### Adjusting share of Br replaced by Cl to reach a target lattice parameter a for LaBr3 (P6_3/m)

Using UPET 0.3.1 with PET-MAD-S 1.6+D3(BJ), we determined which share of Br replaced by Cl brings the lattice parameter a of LaBr3 (P6_3/m) to 7.90 Å, allowing a deviation of 0.02 Å. Runs are available at 0, 16.7, 66.7, 83.3 and 100 % and at no other settings.

We began at 16.7 %, which yields 7.78 Å. The value falls short of the target. To establish the direction of change, we ran a second calculation at 0 %, which yields 7.90 Å. With the target of 7.90 Å now matched within the tolerance, the search ends after two runs.